### Finding the share of S replaced by Se at which ZnS (zinc blende) reaches a chosen maximum zone-centre vibration frequency

Here I looked for the share of S replaced by Se that gives ZnS (zinc blende) a maximum zone-centre vibration frequency of 469.5 cm⁻¹, allowing a deviation of 7.0 cm⁻¹. All runs used Stillinger-Weber in LAMMPS 22 Jul 2025. One thing to be aware of is that the setting cannot be varied freely. Runs are possible at 0, 25, 50, 75 and 100 % and at no other values.

At 100 %, the starting point, the result is 337.8 cm⁻¹. Starting at an extreme setting has a useful consequence here: the value was too low, so every remaining candidate lies on the same side. The next run used 50 % and returned 440.4 cm⁻¹. From the last two runs, a linear estimate gives about 36 %. Taking the nearest available setting, 25 %, the result is 452.5 cm⁻¹. This is closer, but still short of the target. So I went on to 0 %, which gives 473.4 cm⁻¹. This is close enough to the target of 469.5 cm⁻¹, and the search ends after four runs. An interpolation between the runs puts exactly 469.5 cm⁻¹ at about 4.7 %.

For reference, here is every run in the order it was done.

```
share replaced (%)  max. vibration at Γ (cm⁻¹)
100                                      337.8
50                                       440.4
25                                       452.5
0                                        473.4
```